# CuPd (CsCl type): finding the right biaxial strain in the (111) plane for a target maximum zone-centre phonon frequency without LO shift

What biaxial strain in the (111) plane puts the maximum zone-centre phonon frequency without LO shift of CuPd (CsCl type) at 219.4 cm⁻¹? Within 0.9 cm⁻¹ is good enough. We try settings one by one with HSE06 in the unnamed plane-wave code. We can't pick any setting we like. We can run at -1.5, -1, -0.5 and 0 %, and only there.

First run: 0 %. Result: 207.9 cm⁻¹. The first run used the extreme setting. Its value came out too low. That leaves one direction. We try -1 % and get 219.5 cm⁻¹. That is within the tolerance. We stop here.